At what biaxial strain in the (001) plane does Si5SnC6 (Cm) arrive at a mean nearest-neighbour distance of 1.876 Å, give or take 0.001 Å? The search below answers this with PBEsol calculations in GPAW 26.7.0. Runs are available at -3.6, -2.4, -1.2 and 0 % and at no other settings.

To begin with, a run at 0 % gives 1.902 Å. It is known that stretching a crystal usually moves its atoms apart. Since the value found so far is too high, the search shifts accordingly to -2.4 %, where the result is 1.885 Å. Fitting a straight line to the last two points puts the target near -3.7 %. At -3.6 %, the nearest setting available, the result is 1.876 Å. This result is close enough to the target of 1.876 Å, and the search stops.